We searched 11 crystals with the antifluorite structure for one with a lattice parameter a of 4.56 Å, within 0.10 Å. Each candidate was calculated in turn with LDA in VASP 6.6.1.

The mean atomic mass of each candidate is known and given in the table.

```
candidate  mean atomic mass (u)
K2Pt                       91.1
Be2B                        9.6
Ta2Ru                     154.3
K2S                        36.8
Li2O                       10.0
Mg2Sn                      55.8
Sr2Pt                     123.4
In2Au                     142.2
Li2Se                      31.0
Na2S                       26.0
Li2S                       15.3
```

Earlier results for crystals with the antifluorite structure show that those with a higher mean atomic mass mostly have a larger lattice parameter a. We used this to guide the choice. K2Pt was calculated first. It gives 7.29 Å. To lower the result, we chose Be2B, whose mean atomic mass is lower (9.6 u). This gives 4.51 Å. It is therefore the crystal we were looking for. The search took two runs.